For GaGe2SbTe5 (P3m1), the aim was to find the biaxial strain in the (0001) plane at which the strain normal to the plane reaches 1.5 %, to within 0.2 %. The calculations were made with rev-vdW-DF2 in VASP. Only the settings -2, -1, +1 and +2 % can be run, and no values in between.

The calculation at +2 %, the first of the series, gave -2.4 %. It is known that a crystal that is stretched in a plane usually gets thinner across it. As the value was too low, the next run used +1 %, and the result was -1.1 %.

The last two runs, joined by a straight line, suggest about -1.0 %. At -1 %, the nearest setting available, the result was 1.1 %. The last step went the right way but not far enough, so I went further, to -2 %. It gave 2.1 %. The search ends without a suitable setting. Between the neighbouring settings -2 % and -1 %, the results enclose 1.5 %, yet both fall outside the tolerance. The nearest is -1 %, at 1.1 %, and linear interpolation places the target at roughly -1.4 %.